## Searching crystals that contain tungsten for a target formation energy

Among 12 crystals that contain tungsten, the aim is to find a crystal with a formation energy of -0.1753 eV/atom, within 0.0200 eV/atom. The calculations use PBEsol in VASP 6.6.1 and treat one candidate at a time.

The table below collects the mean nearest-neighbour distance of the candidates, as found in earlier calculations.

```
candidate	structure	mean nearest-neighbour distance (Å)
Nb3Pd4WSi4	Pm	2.48
HfW3O8	C2/m	1.99
TiW4	R-3m	2.71
W3MoSi7Ge	Cm	2.59
WMoB4	P-3m1	1.93
TaW4	C2/m	2.73
Hf2TaW2C5	C2/m	2.19
Ir2W	cubic Laves	2.67
TaAl2W3Mo2	C2	2.56
ThWB4	Cmmm	2.05
CrW2MoN4	P-6m2	2.12
Al4Pt2W3	C222	2.64
```

For crystals that contain tungsten, earlier results indicate that the mean nearest-neighbour distance and the formation energy tend to rise together: a larger mean nearest-neighbour distance mostly means a higher formation energy. The choice of candidates follows this. The search starts with ThWB4, which gives a formation energy of -0.5851 eV/atom. The result lies below the target. The next candidate therefore has a larger mean nearest-neighbour distance: Hf2TaW2C5, at 2.19 Å, which gives -0.5313 eV/atom. This is below the target, and Nb3Pd4WSi4 is chosen next for its larger mean nearest-neighbour distance of 2.48 Å. It yields -0.6465 eV/atom. With Nb3Pd4WSi4, the result moved in the wrong direction, so the mean nearest-neighbour distance does not fully determine the outcome. The search continues from here. With the value too low, a candidate with a larger mean nearest-neighbour distance follows. TiW4, whose mean nearest-neighbour distance is 2.71 Å, gives -0.1076 eV/atom. According to a straight line through the last two results, a mean nearest-neighbour distance of about 2.68 Å should meet the target. The closest of the remaining crystals is Ir2W, with 2.67 Å, which gives 0.3165 eV/atom. Against the rule of thumb, Ir2W took the result further from the target. The mean nearest-neighbour distance is therefore not all that matters, and the search proceeds. With the value too high, a candidate with a smaller mean nearest-neighbour distance follows. TaAl2W3Mo2, whose mean nearest-neighbour distance is 2.56 Å, gives -0.1621 eV/atom. With this, the search has found the crystal it was looking for after six runs.